# Which of the crystals that contain oxygen has the wanted band gap

Question: which of 16 crystals that contain oxygen has a band gap of 1.52 eV, within 0.20 eV? Method: LDA in CP2K, one candidate per run.

Earlier calculations give the mean nearest-neighbour distance of each candidate. They are listed below.

| candidate | structure | mean nearest-neighbour distance (Å) |
|---|---|---|
| InMoO4 | Cmmm | 1.97 |
| MnO2 | P4_2/mnm | 1.85 |
| Si3CO8 | P3m1 | 1.49 |
| ZrO2 | Pnma | 1.98 |
| LaScO3 | cubic perovskite | 2.16 |
| AlPO4 | Pnma | 1.57 |
| LaMgScO4 | I4mm | 1.96 |
| Zn2CdO3 | Cm | 1.98 |
| BSbO4 | I-4 | 1.54 |
| SnSO4 | Pnma | 1.62 |
| MgPbO2 | P4mm | 2.08 |
| BiSbAsPO8 | Pm | 1.70 |
| AlGa2InO6 | R3 | 1.92 |
| LaAl2BiO6 | P4/nbm | 2.00 |
| Bi4NClO4 | C2/m | 2.30 |
| ZnSn5O6 | P4mm | 2.15 |

Within crystals that contain oxygen, the band gap is mostly smaller where the mean nearest-neighbour distance is larger. Earlier results show this trend. It guides which candidate comes next.

The first run is for SnSO4. Its band gap is 3.78 eV.

Above the target. The search turns to LaMgScO4, whose mean nearest-neighbour distance is 1.96 Å, a larger value. Its result is 2.63 eV.

By a straight line through the last two results, the target lies at a mean nearest-neighbour distance of about 2.29 Å. Among those not yet calculated, Bi4NClO4 is closest, with 2.30 Å. Its result is 0.45 eV.

The last two points, joined by a straight line, reach the target near a mean nearest-neighbour distance of 2.13 Å. ZnSn5O6 is the nearest candidate left (2.15 Å). It gives 0.35 eV.

The result for ZnSn5O6 moved away from the target, against the rule of thumb. The mean nearest-neighbour distance is not all that counts. Since the value is too low, the next candidate has a smaller mean nearest-neighbour distance: LaAl2BiO6 with 2.00 Å, giving 2.76 eV.

A linear estimate from the last two results gives a mean nearest-neighbour distance of about 2.08 Å. The closest remaining candidate is MgPbO2, at 2.08 Å. The result is 1.62 eV.

The search ends with this crystal, after six runs. Its result is within the tolerance.